## A search of crystals of three elements for a chosen band gap

The aim is to identify, among 11 crystals of three elements, a crystal with a band gap of 6.018 eV within 0.100 eV, calculating the band gap of one candidate after another with HSE06@PBE in GPAW. All structures were first relaxed with PBEsol, and the properties were then calculated on those geometries. What is known beforehand is the mean atomic mass of each candidate, as given below.

```
candidate,structure,mean atomic mass (u)
MgZnO2,Fmm2,30.42
Al7GaN8,Pmm2,23.17
K4Br2O,I4/mmm,47.46
Si5GeN8,I-4,23.22
GeC3O8,C2,19.72
MgCdF4,Cmmm,35.45
Si3PbO8,C2,34.95
CsKTe,half-Heusler,99.87
NaGaS2,I4/mcm,39.21
SrZrO3,P4/mbm,45.37
Mg3SbAs,P2/m,53.92
```

Earlier results for crystals of three elements show that those with a higher mean atomic mass mostly have a smaller band gap, and this guides the choice of candidates.

The calculation for K4Br2O, the first candidate, yields a band gap of 2.510 eV. That is too low, so a crystal with a lower mean atomic mass is chosen next: GeC3O8, whose mean atomic mass is 19.72 u. It gives 6.034 eV. This result lies within the tolerance, and the crystal is the one sought.